# TiPbSO2 (P4mm) and pressure: a step-by-step search for a wanted density

Our question is at what pressure the density of TiPbSO2 (P4mm) reaches 6.94 g/cm³, allowing a tolerance of 0.07 g/cm³. To answer it, we run calculations with PW91 in GPAW 26.7.0. Only 0, 5, 10 and 20 GPa are available as settings for the runs, and any answer must be chosen from among them.

A first run at 0 GPa gives us 6.20 g/cm³.

Since the result so far is too low and since pressure raises the density, the sensible next step is 10 GPa. Running it gives 6.94 g/cm³.

This is close enough to 6.94 g/cm³ to count as a match, so no further runs are needed. In total we made two runs.